At which pressure does the lattice parameter c of SnPb4Se2S3 (I4/mmm) come to 29.5866 Å, within 0.0300 Å? We determine this with PBEsol in VASP. Only the settings 0, 1, 2 and 4 GPa are open to calculation.

A first calculation at 0 GPa gives 29.7522 Å. So far the result is too high, and pressure usually shortens the lattice parameters. The search therefore continues with 1 GPa and obtains 29.5838 Å. The value falls within the tolerance, and the search concludes here. The runs, interpolated, give about 0.98 GPa for exactly 29.5866 Å.